At which strain along [001] under uniaxial stress does the volume per atom of Ga2InN3 (I-4m2) come to 13.289 Å³, within 0.007 Å³? We answer this with PBE calculations in GPAW 26.7.0. Calculations are available only at -2, -1, 0, +1 and +2 %.

Starting at 0 %, we obtain 13.329 Å³. It is known that stretching a crystal usually gives it more volume. As the result was too high, the search moved to -2 % and obtained 13.261 Å³. From the last two runs, a linear estimate puts the target at about -1.2 %. The closest available setting is -1 %, which gives 13.294 Å³. This result lies within the tolerance, which ends the search after three runs.

All runs are collected in the table below, in the order of execution.

| strain (%) | volume per atom (Å³) |
|---|---|
| 0 | 13.329 |
| -2 | 13.261 |
| -1 | 13.294 |